We search 13 crystals that contain lead for a shear modulus of 37 GPa, within 2 GPa, calculating one candidate at a time with MACE-MPA-0 in MACE.

Earlier calculations give the volume per atom of each candidate:

\begin{tabular}{lrr}
\hline
candidate & structure & volume per atom (Å³) \\
\hline
MnCu2PbS4 & I-42m & 20.939 \\
AgPbBO4 & I-4 & 14.589 \\
CaNb2PbO6 & P4/mmm & 13.479 \\
Ti2SnPbO6 & P4mm & 14.563 \\
SiGePbC & P3m1 & 19.970 \\
Ca2SnPbO6 & P4/mmm & 14.390 \\
NbPbAsO6 & P312 & 14.340 \\
Cu4PbP10 & R3m & 18.683 \\
Pb4TeSeS2 & R3m & 29.944 \\
Ge6SnPb & Pm & 26.892 \\
Mn6GePbC2 & P4/mmm & 12.389 \\
ZnPb2Se2S & Cm & 29.059 \\
LaPbB12 & P4/mmm & 10.541 \\
\hline
\end{tabular}

For crystals that contain lead, previous calculations show a trend: as the volume per atom rises, the shear modulus mostly falls. A larger volume per atom therefore suggests a lower shear modulus.

First comes SiGePbC, whose shear modulus is 20 GPa. The result is below the target. We turn to AgPbBO4, whose volume per atom is smaller at 14.589 Å³, and obtain 14 GPa. The calculation for AgPbBO4 moved away from the target. The volume per atom is therefore not the only guide, but the search goes on. To raise the result, we choose LaPbB12, whose volume per atom of 10.541 Å³ is smaller. The calculation gives 92 GPa. A straight line through the last two results puts the target at a volume per atom of about 13.395 Å³. Of the remaining candidates, CaNb2PbO6 comes nearest, with 13.479 Å³, and it gives 51 GPa. Based on a straight line through the last two values, the target lies at a volume per atom of approximately 14.482 Å³. The closest candidate not yet calculated is Ti2SnPbO6, at 14.563 Å³, and its result is 38 GPa. Its value matches the target of 37 GPa within the tolerance, so this is the crystal the search looked for.